# Screening of films that contain oxygen for a target ionisation energy

The question was which of 11 films that contain oxygen would reach an ionisation energy of 7.593 eV, to within 0.100 eV. To answer it, the ionisation energy was calculated for one candidate after another with LDA, using VASP. Before these calculations, all structures had been relaxed with PBEsol. Before the search, the band gap of each candidate was collected from earlier calculations:

```
candidate,crystal structure,film,band gap (eV)
Y2SO2(11-20),P-3m1,3.8 Å,2.56
AlInCu2O4(11-20),P-3m1,7.7 Å,0.41
TaInO4(001),P2/c,5.2 Å,2.70
Sc2InCu3O6(11-20),–,"10 Å, In at the surface",0.99
ZrHfO4(010),Pc,15.7 Å,3.62
HfSnO4(010),Cmmm,13.6 Å,1.69
Rh2O3(0001),R-3c,6.9 Å,0.23
TaAlSeO3(001),–,"10 Å, Se at the surface",1.11
NaTaO3(11-20),R3c,11.0 Å,2.95
SiO2(100),Pna2_1,5.1 Å,5.51
TaAlO4(100),C2/m,17.4 Å,3.64
```

Since earlier results for films that contain oxygen mostly paired a larger band gap with a higher ionisation energy, this was used to decide which candidate to try. The search began with TaAlO4(100). Its ionisation energy came out as 7.936 eV. This was too high, so a crystal with a smaller band gap was chosen next: ZrHfO4(010), whose band gap was 3.62 eV. It gave 7.613 eV. This matched the target of 7.593 eV, and the search was stopped.